We looked for a crystal with a maximum zone-centre phonon frequency without LO shift of 166 cm⁻¹, give or take 10 cm⁻¹, among 12 crystals that contain antimony. Candidates were calculated one by one with PET-MAD-S 1.6 in UPET.

The mean atomic mass is already known for every candidate and is listed below.

| candidate | structure | mean atomic mass (u) |
|---|---|---|
| K3Sb | P6_3/mmc | 60 |
| Li3Sb | P6_3/mmc | 36 |
| Na2Mg2SbP | P4mm | 41 |
| Al2SbAs | P4/mmm | 63 |
| K2Ge2SbP | P3m1 | 63 |
| In6Sb3As2P | Pm | 103 |
| KIn3Sb2Te2 | P-4m2 | 110 |
| AlBSbN | R3m | 43 |
| Ca2AgSb | Heusler | 77 |
| AlInSbAs | R3m | 85 |
| InPt6Sb | P4/mmm | 176 |
| GaSbAs2 | P-4m2 | 85 |

Among crystals that contain antimony, a higher mean atomic mass has mostly gone with a lower maximum zone-centre phonon frequency without LO shift in earlier results, and the search uses that as a guide. The first candidate is Li3Sb, with a maximum zone-centre phonon frequency without LO shift of 425 cm⁻¹. The result is above the target, so the next candidate should have a higher mean atomic mass. AlInSbAs, with 85 u, comes out at 315 cm⁻¹. That is too high, so next comes a crystal with a higher mean atomic mass: KIn3Sb2Te2, at 110 u. It gives 186 cm⁻¹. Since that is too high, we pick InPt6Sb, whose mean atomic mass is higher at 176 u. Its result is 165 cm⁻¹. This is the crystal the search was after, found after four runs.